**Selecting, from crystals of space group Pm-3n, a crystal of given formation energy**

Among 8 crystals of space group Pm-3n, one with a formation energy of −0.1910 eV/atom within 0.0100 eV/atom is sought. Candidates are calculated one after the other with r2SCAN+SOC using the unnamed code.

The following table lists the known mean atomic mass of each candidate.

```
candidate  mean atomic mass (u)
Ti3Pd                     62.51
GaRe3                    157.09
IrMo3                    120.02
Nb3Ga                     87.11
RhMo3                     97.69
GaMo3                     89.39
Ti3Cu                     51.79
Ti3Ir                     83.96
```

As earlier results for crystals of space group Pm-3n show, those with a higher mean atomic mass mostly have a higher formation energy as well, and this relationship informs the order in which candidates are examined. The calculation for Ti3Ir, taken first, gives −0.6273 eV/atom. The result is below the target, which points to a crystal with a higher mean atomic mass. For IrMo3, with a mean atomic mass of 120.02 u, the value obtained is −0.1033 eV/atom. Since the result exceeds the target, the next candidate is chosen with a lower mean atomic mass. This is GaMo3, with a mean atomic mass of 89.39 u, and its calculation yields −0.1876 eV/atom. The result matches the target of −0.1910 eV/atom within the tolerance, so this crystal is identified as the one sought.